## Finding the biaxial strain in the (001) plane that gives Sr2HfTiO6 (Pmm2) the wanted volume per atom

The question for this entry: at which biaxial strain in the (001) plane does the volume per atom of Sr2HfTiO6 (Pmm2) reach 13.34 Å³, within 0.03 Å³? We answer it with PBEsol calculations in VASP 6.6.1. Runs are possible only at -2.4, -1.2, 0, +1.2 and +2.4 %.

A first calculation at 0 % yields 12.91 Å³. The current result is too low. It helps to recall that stretching a crystal usually gives it more volume. Following that, we moved to +1.2 %, with a result of 13.11 Å³. A linear estimate from the last two runs points to about +2.6 %. We run at the closest available setting, +2.4 %, and get 13.34 Å³. The result lies within the tolerance, and we stop the search at this point.

Below is the full list of runs, in the same order as they were made.

\begin{tabular}{lr}
\hline
strain (\%) & volume per atom (Å³) \\
\hline
0 & 12.91 \\
1.2 & 13.11 \\
2.4 & 13.34 \\
\hline
\end{tabular}